Search over pressure for the mean nearest-neighbour distance of ZrSiC2 (R3m)

At which pressure does ZrSiC2 (R3m) reach a mean nearest-neighbour distance of 1.943 Å, within 0.003 Å? Runs with r2SCAN in GPAW 26.7.0 answer this. Only 0, 5, 10 and 20 GPa are open for calculation.

First run at 0 GPa gives 1.975 Å. Current result: too high. Because pressure usually brings the atoms closer together, 10 GPa is the setting to try next. The run gives 1.942 Å. This is within tolerance of the target, so the search ends. Interpolated setting for exactly 1.943 Å: about 9.70 GPa.